## Searching crystals that contain oxygen for a wanted band gap

This entry follows a search through 12 crystals that contain oxygen for a band gap of 2.751 eV, within 0.200 eV. Each candidate is calculated in turn with r2SCAN+D3(BJ), using the unnamed plane-wave code.

Here is the formation energy for each candidate, taken from earlier calculations.

| candidate | structure | formation energy (eV/atom) |
|---|---|---|
| Al3GaIn4O12 | R3 | -2.414 |
| ZnAlInO4 | R3m | -2.319 |
| AlInSO2 | P1 | -1.968 |
| YInO3 | R32 | -2.847 |
| Na2La2Sn3O10 | I4/mmm | -2.390 |
| Ba2TaAlO6 | Fm-3m | -3.352 |
| IrO2 | P4_2/mnm | -0.949 |
| LuNbO4 | I4_1/a | -3.454 |
| LuInCu2O4 | P-3m1 | -1.949 |
| CdSn3O4 | Pmm2 | -1.290 |
| BaInIO2 | Cmcm | -2.136 |
| YTlO3 | R32 | -2.315 |

Among crystals that contain oxygen, a higher formation energy has mostly gone with a smaller band gap in earlier results, and the search uses that as a guide.

The first candidate is Ba2TaAlO6, with a band gap of 4.151 eV.

Too high. We move to a higher formation energy and try YInO3 (-2.847 eV/atom), which gives 3.296 eV.

Drawing a straight line through the last two points, the target should sit near a formation energy of -2.525 eV/atom. Al3GaIn4O12 is nearest among those left, with -2.414 eV/atom, and comes out at 3.070 eV.

From the last two results, a straight line suggests a formation energy of roughly -1.803 eV/atom. We try LuInCu2O4 (-1.949 eV/atom), the nearest remaining, and get 0.999 eV.

Going by a linear estimate through the last two results, the target needs a formation energy of about -2.342 eV/atom. Next is ZnAlInO4, closest at -2.319 eV/atom, which gives 2.444 eV.

A linear estimate from the last two results points to a formation energy of about -2.398 eV/atom. The closest remaining candidate is Na2La2Sn3O10, at -2.390 eV/atom, and it gives 2.620 eV.

That fits, so the search stops with this crystal.